Tuning the volume per atom of W2N (P-3m1) by biaxial strain in the plane normal to [001]

The question is which biaxial strain in the plane normal to [001] brings the volume per atom of W2N (P-3m1) to 12.53 Å³, with a tolerance of 0.02 Å³. It is answered with PBE calculations in the unnamed plane-wave code. Only the following settings can be computed: -1.17, 0, +0.75 and +2.31 %.

At 0 %, the first calculation gives 12.36 Å³. The last result is too low. Given that stretching a crystal usually gives it more volume, the search moves to +0.75 %. This setting yields 12.43 Å³. Fitting a straight line to the last two results puts the target near +1.82 %. The run is made at +2.31 %, the nearest available setting, giving 12.54 Å³. This is within the tolerance, and the search ends here.